Which share of Ti replaced by Pd gives TiO2 (I4_1/amd) a gap between filled and empty levels of 1.98 eV? The tolerance is 0.01 eV. Runs with r2SCAN in the unnamed code settle this. The permitted settings are 0, 5.56, 10 and 25 %. Runs at other settings are not possible.

The search starts at 10 %. The value there is 1.96 eV. The target is higher. With one run only, the way to go is unclear. The next run is at 5.56 %. It gives 1.99 eV. This is close enough to the target. No further runs are needed. A value of exactly 1.98 eV is expected near 7.04 %, by interpolation between the runs.